The question addressed here is at which strain along [0001] under uniaxial stress the band gap of CrAgS2 (R3m) equals 1.154 eV to within 0.005 eV. Calculations with r2SCAN in VASP are used to answer it. The available runs are restricted to the settings -2, -1, 0, +1 and +2 %.

A first calculation at 0 % gives 1.131 eV. The result lies below the target. To establish the direction, a second calculation is carried out at +1 %, which yields 1.101 eV. Drawing a straight line through the two most recent results gives about −0.8 % for the target. The run at −1 %, the nearest available setting, gives 1.157 eV. The value is within the tolerance of the target, so the search stops here, after three runs in total.